The effective electron mass of crystals of four elements: a targeted search

The question addressed here is which of 12 crystals of four elements reaches an effective electron mass of 0.215 mₑ, allowing a deviation of 0.030 mₑ. Candidates were calculated singly with PW91 in SIESTA. The geometries were taken from an earlier relaxation performed with r2SCAN. The following table lists the minimum direct gap of each candidate, taken from earlier calculations.

```
candidate           minimum direct gap (eV)
Ba2TiSnO6 (P4/mmm)                      2.1
Cs2CdSe2O6 (R-3m)                       3.8
YScInN3 (I4mm)                          0.6
KScSn2O6 (Amm2)                         1.9
Rb2CdSe2O6 (R-3m)                       3.9
BaSn2PbO6 (P4/mmm)                      1.6
Ba3HfTi2O9 (Pmm2)                       2.5
Sr2VInO6 (Fm-3m)                        1.8
ScGaInN3 (I4mm)                         1.1
AlGa3In2N6 (P31m)                       1.4
Tl2CdSe2O6 (R-3m)                       3.0
KNaH4N2 (Pm)                            1.9
```

Among crystals of four elements, a larger minimum direct gap has in earlier results mostly gone together with a larger effective electron mass, and the search makes use of this.

1. A first calculation on Ba2TiSnO6 yields 0.665 mₑ.
2. To lower the result, a candidate with a smaller minimum direct gap is needed. ScGaInN3, at 1.1 eV, gives 0.120 mₑ.
3. Linear estimate from the last two points: target at a minimum direct gap of about 1.3 eV. Closest remaining candidate: AlGa3In2N6, at 1.4 eV. Result: 0.144 mₑ.
4. The next candidate is BaSn2PbO6, selected for its larger minimum direct gap of 1.6 eV, since the previous value was too low. Its result is 0.208 mₑ.

This is the crystal that was looked for, and the search concludes after four runs.